This section describes a search for the pressure at which the calculated band gap of Cs2PbCl6 (Fm-3m) equals 1.043 eV within 0.030 eV. All runs used PW91 as implemented in VASP. Runs are available at 0, 1.5, 3 and 6 GPa and at no other settings.

At 0 GPa, the calculated value is 1.418 eV. Since the first run was made at an extreme setting and the value obtained was too high, the remaining settings all lie on one side. Of these, 1.5 GPa is the next, and it gives 1.191 eV.

A straight line through the last two runs reaches the target at about 2.5 GPa. The nearest available setting is 3 GPa, which gives 1.047 eV. This meets the target within the tolerance, and the search is therefore complete.